This search goes through 9 sheets that contain selenium to find an electron affinity of 4.814 eV within 0.050 eV. The calculations use vdW-DF-cx in SIESTA, one candidate at a time. The mean nearest-neighbour distance of each candidate is known from earlier calculations. The values are listed below.

| candidate | form | mean nearest-neighbour distance (Å) |
|---|---|---|
| Ge2SeS | 2 layers | 2.51 |
| Bi2TeSe2 | turned 180°, Se over Te | 2.97 |
| GaInSe2 | 2 layers | 2.59 |
| GeSnSe4 | 2 layers | 2.65 |
| MgIn2Se4 | single layer | 2.60 |
| GeSe | single layer | 2.58 |
| InSe | 3 layers | 2.68 |
| MoTeSe | 2 layers | 2.62 |
| GaSe | turned 180°, Se over Ga | 2.48 |

Earlier results are available for sheets that contain selenium. They show that the electron affinity mostly rises with the mean nearest-neighbour distance, so a larger mean nearest-neighbour distance points to a larger electron affinity. This guides the selection.

The first candidate is GeSe, with an electron affinity of 3.452 eV.

This result is too low, so the next candidate should have a larger mean nearest-neighbour distance. It is Bi2TeSe2, with a mean nearest-neighbour distance of 2.97 Å, and gives 4.833 eV.

This crystal meets the target within the tolerance. The search is complete.